The question for Y2Sc3Al2N7 (R3m) is which biaxial strain in the (0001) plane puts its volume per atom at 11.140 Å³, allowing 0.010 Å³ either way. We find out with PBEsol calculations in Quantum ESPRESSO. Calculations were possible only at -0.5, 0, +0.5 and +1 %.

The first run, at 0 %, gives 11.232 Å³. The value so far is too high. Since stretching a crystal usually gives it more volume, the next setting should lie on the side that corrects this, so we try -0.5 %, which gives 11.144 Å³. With this result inside the tolerance, we can stop the search.